Biaxial strain in the (001) plane needed for a given volume per atom in Fe2Co3Cu3 (P4mm)

At what biaxial strain in the (001) plane does the volume per atom of Fe2Co3Cu3 (P4mm) come to 11.72 Å³, within a tolerance of 0.01 Å³? Calculations with EAM in LAMMPS are used to find out. For this question the available runs cover 0, +1.2, +2.4 and +3.6 % only.

A first calculation at 0 % returns 11.61 Å³.

The value so far is too low, and since stretching a crystal usually gives it more volume, the next setting to try is +1.2 %, which gives 11.67 Å³.

By a linear estimate from the last two runs, the target should lie near +2.2 %. Using the closest available setting, +2.4 %, gives 11.72 Å³.

The result lies within the allowed deviation from the target, so the search ends after three runs.